The question here is which of 9 crystals that contain fluorine has a volume per atom of 16.2 Å³, within 0.6 Å³. The volume per atom was calculated with PBE in VASP, for one candidate at a time.

Before the search, the mean atomic mass of each candidate was already available. It is listed below.

```
candidate,structure,mean atomic mass (u)
ZrInF3,P4mm,52.61
DyMgF,P4/mmm,68.60
InH2F3,P3m1,28.97
Sc2F3,P6_3/mmc,29.38
K2BrF,R-3m,44.27
CaTb2F2,Fmmm,79.19
GaF,CsCl type,44.36
Sc3SiF,P6_3/mmc,36.39
BF,P4/mmm,14.90
```

Among crystals that contain fluorine, a higher mean atomic mass mostly goes with a larger volume per atom, according to earlier results. This guides which candidate to try next. The search begins with InH2F3. Its volume per atom is 11.9 Å³. This is too low, so the next candidate should have a higher mean atomic mass. We chose K2BrF, with a mean atomic mass of 44.27 u, which gives 27.9 Å³. A straight line through the last two results puts the target at a mean atomic mass of about 33.08 u. Of the candidates left, Sc3SiF comes nearest (36.39 u), and it gives 16.6 Å³. With this result, the crystal is identified after three runs.